InO (I4/mmm): solving for the share of In replaced by Al at a wanted lattice parameter a

The aim is the share of In replaced by Al at which InO (I4/mmm) has a lattice parameter a of 3.6378 Å (tolerance 0.0100 Å). Runs were done with MACE-MPA-0+D3(BJ) in MACE. Only 0, 25, 50, 75 and 100 % can be run, and nothing in between.

A first run at 0 % yields 3.9592 Å. Result of the first run is too high, and it was taken at the outermost setting. The search therefore continues on the only side left, with 25 %, giving 3.8460 Å. From a linear estimate the target lies at about 71 %, so next is 75 %, the closest available. It gives 3.6066 Å. With the target between the values at 25 % and 75 %, a run at 50 % gives 3.6783 Å. The search ends without a setting inside the tolerance. 3.6378 Å lies between the results of the neighbouring settings 50 % and 75 %. Of the two, 75 % is closer, with 3.6066 Å. Drawing a straight line between both results gives about 64 % at the target.